### Among crystals that contain tellurium, one with the right density

Which of 12 crystals that contain tellurium has a density of 6.794 g/cm³, within 0.100 g/cm³? To find out, the density is calculated with rVV10 in the unnamed code, one candidate at a time. The mean atomic masses of all candidates are known from the start:

| candidate | mean atomic mass (u) |
|---|---|
| TaReTeSe3 (P3m1) | 121.95 |
| TeH4C9N2 (C2/m) | 16.73 |
| WMo3Te3Se5 (P3m1) | 104.11 |
| TlSbTeS (Pmm2) | 121.45 |
| CrSiTe3 (R-3) | 92.58 |
| W2Mo2Te7Se (Pm) | 127.65 |
| Cd4TeSeS2 (P4mm) | 90.04 |
| Ga2GeTe4 (R-3m) | 103.21 |
| Bi4Te2SeS3 (Pm) | 126.63 |
| Bi5SbTe7Se2 (P3m1) | 147.85 |
| In2TeSe (P1) | 109.05 |
| ScGe2SbTe5 (P3m1) | 105.55 |

Earlier results for crystals that contain tellurium show that those with a higher mean atomic mass mostly have a higher density. This guides the choice of the next candidate.

The search starts with W2Mo2Te7Se, whose density turns out to be 8.073 g/cm³.

The value is above the target, so the next choice is Ga2GeTe4, with a lower mean atomic mass of 103.21 u, and it gives 5.997 g/cm³.

If the last two results are joined by a straight line, the target falls at a mean atomic mass of roughly 112.59 u. Of the remaining crystals, In2TeSe (109.05 u) is nearest, and it yields 5.847 g/cm³.

The value for In2TeSe moves the wrong way, showing that more than mean atomic mass matters. The search carries on. Since the result is too low, the search turns to Bi4Te2SeS3, whose mean atomic mass is higher at 126.63 u. Its result is 6.934 g/cm³.

The last two results, taken along a straight line, suggest a mean atomic mass of about 124.37 u. Among the remaining candidates, TaReTeSe3 with 121.95 u lies closest. Its result is 8.772 g/cm³.

Contrary to the rule of thumb, TaReTeSe3 lands further from the target, a sign that mean atomic mass alone does not decide the outcome. We go on. Since the result is too high, the search turns to TlSbTeS, whose mean atomic mass is lower at 121.45 u. Its result is 6.800 g/cm³.

This is the crystal the search was looking for, found after six runs.